Finding the biaxial strain in the (0001) plane at which GeTe (R3m) has the wanted minimum optical phonon frequency

We want to find the biaxial strain in the (0001) plane at which the minimum optical phonon frequency of GeTe (R3m) comes to 70.0 cm⁻¹, to within 2.0 cm⁻¹, using PBE calculations in the unnamed plane-wave code. We can run the calculation at 0, +0.75, +1.5 and +2.25 %, but not at settings between these values.

Our first calculation was done at 0 %. It gives 91.1 cm⁻¹.

The first run already used the setting at the end of the range, and its value came out too high. Only settings on one side remain, so the next run used +0.75 %, which gave 83.3 cm⁻¹.

Taking a straight line through the last two runs, we expect the target near +2.03 %. The run at +2.25 %, the nearest setting available, gives 64.8 cm⁻¹.

Drawing a straight line through the last two results puts the target at roughly +1.83 %. The next run was therefore at +1.5 %, the nearest available setting, and gives 74.7 cm⁻¹.

The search ends without a match. The target, 70.0 cm⁻¹, falls between the results for the neighbouring settings +1.5 % and +2.25 %, and both lie outside the tolerance. We report +1.5 %, with 74.7 cm⁻¹, as the closest. A linear interpolation suggests the target would be reached at about +1.86 %.

All runs mentioned above appear in the table below, in the same order in which they were made.

```
strain (%)  min. optical phonon at Γ (cm⁻¹)
0                                      91.1
0.75                                   83.3
2.25                                   64.8
1.5                                    74.7
```